The aim here is to find at which biaxial strain in the (001) plane the volume per atom of Si3GeO8 (Cmmm) comes to 7.936 Å³, within 0.020 Å³. I answer this with PET-OMAD-S+D3(BJ) calculations in UPET 0.3.1. Calculations can be carried out only at the following settings: -1.6, -0.8, 0, +0.8 and +1.6 %.

The initial calculation at 0 % resulted in 8.129 Å³. Given that stretching a crystal usually gives it more volume, and that the value so far was too high, the appropriate next setting was -1.6 %. At this setting I found 7.942 Å³. The result agrees with the target within the tolerance, and the search was complete after two runs.